Using the unnamed code with PBEsol, we search for the strain along [11-20] under uniaxial stress at which GaAlP2 (P3m1) has a maximum zone-centre phonon frequency without LO shift of 438.94 cm⁻¹, to within 0.50 cm⁻¹. Runs can be done at -3, -2, -1 and 0 %, but not at any setting in between or beyond.

The first run, at 0 %, gives 435.94 cm⁻¹. Starting at one end of the range gave a value below what we want. From here the search can only go one way, so we try -2 %. The result is 442.38 cm⁻¹.

From a straight line through the two latest results, the target should be reached at about -0.9 %. Running at -1 %, the nearest option, gives 439.05 cm⁻¹. That is close enough to the target of 438.94 cm⁻¹, so the search ends after three runs.